**The density of ZrN (rock salt) as a function of biaxial strain in the (111) plane**

I looked for the biaxial strain in the (111) plane at which ZrN (rock salt) has a density of 7.441 g/cm³, allowing 0.010 g/cm³ either way, and used PBEsol in SIESTA for every run. Runs can be done at -2.4, -1.6, -0.8 and 0 % and at no other setting.

I began with a run at 0 % and got 7.370 g/cm³. The value so far is too low. Since stretching a crystal usually lowers its density, I moved to −0.8 %, which gave 7.435 g/cm³. Since this lies within the tolerance, no further runs were needed. The search took two runs in total.